### Tuning the minimum direct gap of HfWO5 (Pmn2_1) by strain along [100] under uniaxial stress

I want the strain along [100] under uniaxial stress at which the minimum direct gap of HfWO5 (Pmn2_1) reaches 1.026 eV, within 0.004 eV. I calculate it with PBE in GPAW. My choice is limited to -3.6, -2.4, -1.2 and 0 %.

I begin with 0 % and get 0.944 eV. Since the first run sat at an extreme setting and gave too low a value, only one direction is left to search. The next run used -2.4 %. It gave 0.998 eV. A linear estimate gives about -3.6 %. I take -3.6 %, the nearest setting, and get 1.024 eV. That is within the tolerance, so I stop here.